Which of 11 crystals that contain tungsten has a density of states near the Fermi level of 0.240 states/eV per atom, within 0.010 states/eV per atom? We calculate the density of states near the Fermi level for one candidate at a time, with mBEEF in VASP 6.6.1. Known mean nearest-neighbour distance of the candidates, from earlier calculations:

```
candidate  structure  mean nearest-neighbour distance (Å)
Nb4WC2N3       P-6m2                                 2.20
ZrHf2WN4        P3m1                                 2.19
Zr2WSi2       P4/mbm                                 2.54
Al2W5Mo        P-4m2                                 2.53
IrWO4           Cmmm                                 1.96
NbWMo2        P4/mmm                                 2.74
WMo3            Immm                                 2.71
NbW             Cmmm                                 2.76
NbAl2W5        P-4m2                                 2.55
TiAl2W5        P-4m2                                 2.54
W2C             Pnnm                                 2.10
```

In earlier results for crystals that contain tungsten, the density of states near the Fermi level is mostly higher where the mean nearest-neighbour distance is larger. This is used to pick candidates.

We start with Al2W5Mo. Its density of states near the Fermi level comes out as 0.412 states/eV per atom. The result is above the target, so the next candidate has a smaller mean nearest-neighbour distance. W2C, at 2.10 Å, gives 0.476 states/eV per atom. The result for W2C moved away from the target, against the rule of thumb, so mean nearest-neighbour distance is not all that counts. The search continues. Since the value is too high, we pick IrWO4, whose mean nearest-neighbour distance is smaller at 1.96 Å. The result is 0.235 states/eV per atom. The target of 0.240 states/eV per atom is met, and the search ends with this crystal.